## Which value of the biaxial strain in the (001) plane gives WMoO5 (Amm2) the required volume per atom

Here is a search problem. For WMoO5 (Amm2), at which biaxial strain in the (001) plane does the volume per atom come to 13.415 Å³ within 0.030 Å³? The runs use r2SCAN in VASP. For this exercise, a calculation can be done at 0, +1.2, +2.4 and +3.6 %, but not in between or beyond these values.

At 0 %, the first calculation gives 13.181 Å³.

The current value is too low, and stretching a crystal usually gives it more volume. Both together point to +1.2 % as the next setting. Running it gives 13.412 Å³.

We are within the tolerance now, and the search stops.